For Ru4Si3Ge (R3), the strain along [0001] under uniaxial stress giving a transverse strain of -0.249 % within 0.060 % is searched for, using PBEsol as implemented in VASP 6.6.1. The settings considered here are restricted to -2.4, -1.2, +1.2 and +2.4 %.

An initial run is made at -1.2 % and results in 0.304 %.

It is known that a crystal that is stretched in one direction usually shrinks across it. With the current value too high, the calculation was therefore repeated at +1.2 %, which yielded -0.286 %.

The target is thus reached within the tolerance, and the search was completed after two runs.

By interpolation between the runs, the target of exactly -0.249 % is placed at about +1.05 %.